I tried to determine the strain along [100] under uniaxial stress at which Mn4TeSe3 (Pmm2) reaches a minimum direct gap of 0.446 eV, allowing a deviation of 0.020 eV. All runs were done with r2SCAN in VASP. All structures were taken from an earlier relaxation with PBE. I could only run the calculations at -3.6, -2.4, -1.2 and 0 %.

My first run, at 0 %, gave 0.760 eV. Since I had started at one end of the range and the result was too high, I could only move in one direction. I chose -2.4 % next, and it gave 0.554 eV. A linear estimate from the last two runs put the target at about -3.7 %. I could not use that value exactly, so I ran -3.6 % instead and obtained 0.435 eV. Since this lies within the tolerance, I took it as the final result and stopped.